Question: at which biaxial strain in the (001) plane does the mean nearest-neighbour distance of CoNi2Ge6 (I4/mmm) come to 2.452 Å, within 0.001 Å? I answer it with PBEsol calculations in CP2K. I can only run the calculation at -1, -0.5, 0, +0.5 and +1 %.

The first run, at +1 %, gives 2.467 Å. Current result: too high. Because stretching a crystal usually moves its atoms apart, the next setting is 0 %. It gives 2.460 Å. Drawing a straight line through the last two results, I expect the target at about -1.14 %. At -1 %, the nearest setting, the result is 2.452 Å. That is within the tolerance, so I stop here.